This search looks for the pressure at which ZnAu (CsCl type) has a mean nearest-neighbour distance of 2.7098 Å, within 0.0060 Å. Each run uses PET-OMat-S in UPET. Runs are available only at 0, 5, 10 and 15 GPa.

The search starts at 0 GPa. The result is 2.7588 Å. The last result was too high. The next setting was chosen on the side indicated by a known effect. That effect is that pressure usually brings the atoms closer together. With 10 GPa, the value is 2.6917 Å. From a straight line through the last two runs, the target lies at about 7.3 GPa. At 5 GPa, the nearest setting, the result is 2.7216 Å. The search ends without a match. The target of 2.7098 Å falls between the results for 5 GPa and 10 GPa. These are adjacent settings. Neither is within the tolerance. 5 GPa comes closest, at 2.7216 Å. Interpolating linearly gives about 7.0 GPa.